Calculations with revPBE in GPAW 26.7.0 were run for ZrHfO4 (P-4m2) to find the strain along [001] under uniaxial stress giving a band gap of 4.305 eV, within 0.006 eV. Runs could be carried out only at 0, +1.2, +2.4 and +3.6 %.

At 0 %, the first calculation gave 4.259 eV. The first result, obtained at the end of the available range, was too low. Only one direction was left to search, and +1.2 % was tried next. It gave 4.288 eV. From the last two runs, a linear estimate placed the target near +1.9 %. We used the closest available setting, +2.4 %, and obtained 4.317 eV. Both +1.2 % and +2.4 % were run, and their results bracketed 4.305 eV without either falling inside the tolerance. The nearer one was +2.4 %, which gave 4.317 eV. Joining the two results by a straight line suggested that the target would be met at about +1.9 %.